The task is to tune the shear strain between [110] and [001] for InP (zinc blende) until its minimum direct gap is 0.416 eV, give or take 0.007 eV. Each run is a PBE+D3(BJ) calculation in CP2K 2026.2. The setting is limited to a fixed set. It can take 0, +1.2, +2.4 and +3.6 %, and nothing in between.

First run: 0 %. Result: 0.548 eV.

The first run used the setting at one end of the range, and its value came out too high. Only settings on one side remain, so +2.4 % is next. It gives 0.464 eV.

A straight line through the last two runs reaches the target at about +3.8 %. The nearest available setting is +3.6 %. It gives 0.418 eV.

Close enough. The search stops after three runs.